**Finding the share of Br replaced by I that gives CsPbBr3 (Pnma) a wanted lattice parameter b**

For CsPbBr3 (Pnma), we search for the share of Br replaced by I that yields a lattice parameter b of 4.7286 Å, allowing a deviation of 0.0070 Å. Each trial is a calculation with r2SCAN in VASP. A run is possible at each of 0, 33.3, 50, 75 and 100 %, and these are the only settings we can use.

At 33.3 %, the initial run gives a value of 4.7080 Å.

So far the value is below the target. To learn which way to go, we make a second run at 75 %, and it returns 4.7507 Å.

If the last two results are joined by a straight line, the target falls at about 53 %. The closest setting on offer is 50 %, which gives 4.7142 Å.

In the end, no setting qualifies. The target of 4.7286 Å falls between the results for the adjacent settings 50 % and 75 %, and both lie outside the tolerance. The closest result belongs to 50 %, namely 4.7142 Å, and linear interpolation between the two indicates that the target would be met at about 60 %.